Calculations at the r2SCAN level in the unnamed plane-wave code are used here to find at which biaxial strain in the (110) plane the mean nearest-neighbour distance of YInF6 (P4/mmm) equals 2.105 Å, within 0.001 Å. For now, the runs are limited to the settings -1.5, -0.75, 0, +0.75 and +1.5 %.

At 0 %, the first result is 2.099 Å. Our value at this stage is too low, and stretching a crystal usually moves its atoms apart. The next setting is therefore +1.5 %, with a result of 2.110 Å.

From the last two runs, a straight line puts the target at about +0.82 %. Closest to that is +0.75 %, with a result of 2.105 Å. This lies within the tolerance, so the search ends here.

The table below lists every run described above, in the order in which it was made.

| strain (%) | mean nearest-neighbour distance (Å) |
|---|---|
| 0 | 2.099 |
| 1.5 | 2.110 |
| 0.75 | 2.105 |